Looking through crystals that contain indium for a given maximum zone-centre phonon frequency without LO shift

Of 14 crystals that contain indium, I want the one whose maximum zone-centre phonon frequency without LO shift is 330.30 cm⁻¹, within 20.00 cm⁻¹. Calculations with PBEsol in VASP are done for one candidate at a time. Earlier calculations provide the mean nearest-neighbour distance for all candidates, listed here.

| candidate | structure | mean nearest-neighbour distance (Å) |
|---|---|---|
| InTe | rock salt | 3.081 |
| GaIn2As2P | P-4m2 | 2.515 |
| GaIn2P3 | I-4m2 | 2.460 |
| Y2GaInN4 | R3m | 2.306 |
| BaIn2P2 | P6_3/mmc | 2.744 |
| InCuAg | I4mm | 2.729 |
| Al3GaInP5 | R3m | 2.377 |
| GaIn3Sb2AsP | Pmm2 | 2.578 |
| Al2GaIn2P5 | Cm | 2.397 |
| Y2Sc4InN7 | I4mm | 2.220 |
| AlIn3Pt2 | Cmmm | 2.648 |
| MnInCl3 | R3m | 2.588 |
| Hf3InN4 | Pm-3m | 2.275 |
| In3Ni2Cu | Cmmm | 2.603 |

The choice is guided by earlier results for crystals that contain indium. In these, crystals with a larger mean nearest-neighbour distance mostly have a lower maximum zone-centre phonon frequency without LO shift. Starting with AlIn3Pt2, the maximum zone-centre phonon frequency without LO shift is 259.48 cm⁻¹. The result is below the target. I turn to a crystal with a smaller mean nearest-neighbour distance, GaIn2As2P (2.515 Å), which gives 325.33 cm⁻¹. The search is complete after two runs, since this crystal is the one that was looked for.